### Target lattice parameter a for InAs (zinc blende): search over share of In replaced by Al

For InAs (zinc blende), the share of In replaced by Al is varied until the lattice parameter a comes to 5.72 Å within 0.02 Å. Runs use VASP with PBEsol. Runs are possible only at 0, 25, 50, 75 and 100 %.

Starting at 75 %, the result is 5.78 Å.

The result lies above the target, and a single run gives no direction. The run at 100 % gives 5.68 Å. The search ends without a match: the results for 75 % and 100 %, adjacent settings, lie on either side of 5.72 Å, yet both miss the tolerance. 100 % comes closest, giving 5.68 Å. Interpolating linearly between them gives about 90 %.